We search for the biaxial strain in the (001) plane that brings the volume per atom of CoNi3Si2Ge2 (Pm) to 12.836 Å³ within 0.005 Å³, using SevenNet-l3i5 in SevenNet. The setup permits calculations at 0, +0.5, +1 and +1.5 % and at no other settings.

We start at 0 % and obtain 12.765 Å³. The current result is too low, and stretching a crystal usually gives it more volume. The search therefore tries +1 % next and obtains 12.834 Å³. That meets the target of 12.836 Å³ within the tolerance, and the search stops.